## Adjusting pressure to reach a specified volume per atom in NbSbO4 (Cmmm)

At which pressure does the volume per atom of NbSbO4 (Cmmm) reach 12.6 Å³, within 0.1 Å³? Calculations with LDA in the unnamed plane-wave code are used to find it. Only the settings 0, 4, 8 and 12 GPa are available for runs.

Starting at 8 GPa gives 12.4 Å³. The current value is too low. Since pressure lowers the volume per atom, the next run uses 0 GPa, which gives 13.0 Å³. A straight line through the last two runs reaches the target at about 5.3 GPa. The nearest available setting is 4 GPa, which gives 12.7 Å³. This is within the tolerance, and the search ends after three runs.

The following table gives all runs in the order in which they were carried out.

| pressure (GPa) | volume per atom (Å³) |
|---|---|
| 8 | 12.4 |
| 0 | 13.0 |
| 4 | 12.7 |